How the volume per atom of BiSe (P-3m1) depends on biaxial strain in the (0001) plane

We want the biaxial strain in the (0001) plane at which BiSe (P-3m1) has a volume per atom of 29.36 Å³, give or take 0.02 Å³. I used PBE+D3(BJ) in VASP to find it. At the moment the only settings I can compute are 0, +0.5, +1 and +1.5 %.

At 0 %, the first result is 29.11 Å³. The current value is too low. The relevant fact here is that stretching a crystal usually gives it more volume. Following it, the next setting is +1 %. That run gives 29.35 Å³. This one is within the tolerance. The search is finished.